Adjusting biaxial strain in the (001) plane to reach a set band gap for AlIn5P6 (Pm)

The band gap of AlIn5P6 (Pm) is to be brought to 0.71 eV (tolerance 0.01 eV) by varying the biaxial strain in the (001) plane. Each run uses PBE in VASP 6.6.1. Runs can be set up at -2, -1, 0, +1 and +2 %. Intermediate settings are not possible.

The first calculation, at 0 %, yields 0.77 eV. Too high. One run does not show which way to go, so a second run at -2 %: 0.82 eV. The last two runs, joined by a straight line, put the target near +2.4 %. At +2 %, the nearest setting, the result is 0.57 eV. Between 0 % and +2 %: next setting +1 %, result 0.70 eV. The target was 0.71 eV, and this result is within tolerance. Done.